Goal: find which of 11 crystals of space group P2_1/c comes to a transverse speed of sound of 3.15 km/s, within 0.05 km/s. I ran MACE-MPA-0 in MACE, one candidate after another.

This table gives the mean atomic mass of each candidate, known before the search.

```
candidate  mean atomic mass (u)
VWO4                         50
HfTaO4                       71
ScNbO4                       34
HfZn2SnO6                    52
La2YScO6                     51
TaRuO4                       58
Ti2SiGe                      49
TaIrO4                       73
IrRuSe4                     102
Sn2Sb2O7                     54
TaVO4                        49
```

Among crystals of space group P2_1/c, a higher mean atomic mass has mostly gone with a lower transverse speed of sound in earlier results, so I let that guide which candidate to try.

First candidate: HfZn2SnO6, with 3.31 km/s. Since the result is above the target, I picked TaRuO4, with a higher mean atomic mass of 58 u. Its result is 3.17 km/s. This crystal is the match, and the search is finished after two runs.